### On the volume per atom of crystals that contain strontium and the search for a target value

A crystal with a volume per atom of 11.18 Å³ within 0.60 Å³ is sought among 11 crystals that contain strontium. The calculations, performed one candidate at a time, employ LDA in VASP. Known values of mean atomic mass for the candidates are given below.

```
candidate,structure,mean atomic mass (u)
Sr2HfSnO6,Fm-3m,56.84
SrHg,CsCl type,144.11
SrIrGe3,I4mm,99.55
SrGaSiH,P3m1,46.61
Sr2SnPbO6,Fm-3m,59.71
SrCaPb2O6,Imm2,63.81
SrCaTe2,P4/mmm,95.72
BaSrTiSnO6,P4mm,48.75
Sr2ZrHfO6,I4/m,54.09
SrLi2Nb2O7,I4/mmm,33.28
Sr6SiGeO2,P4/mmm,65.84
```

The choice of the next candidate is informed by earlier results for crystals that contain strontium, in which the volume per atom tends to be larger where the mean atomic mass is higher.

Calculation of the volume per atom of Sr6SiGeO2, the first candidate, gives 24.16 Å³. The value lies above the target. The next candidate, SrLi2Nb2O7, has a lower mean atomic mass of 33.28 u and gives 11.55 Å³. This crystal is therefore the one sought, and the search ends after two runs.